**Biaxial strain in the (001) plane as a control on the strain normal to the plane of Ge4Se5S3 (C2)**

This section traces a search for the biaxial strain in the (001) plane at which the strain normal to the plane of Ge4Se5S3 (C2) equals -0.3 %, within 0.1 %, based on SevenNet-l3i5 calculations performed in SevenNet. Calculations are available only at the following settings: -2, -1, +1 and +2 %.

The first run, at -1 %, gives 0.4 %.

The current value is too high, and the physics offers a clear guide here: a crystal that is stretched in a plane usually gets thinner across it. Following this, the search turns to +2 %, where the value is -0.7 %.

The last two runs, joined by a straight line, point to roughly +0.9 %. At +1 %, the closest setting available, the value is -0.3 %.

With the result now inside the tolerance, the search ends. It required three runs in all.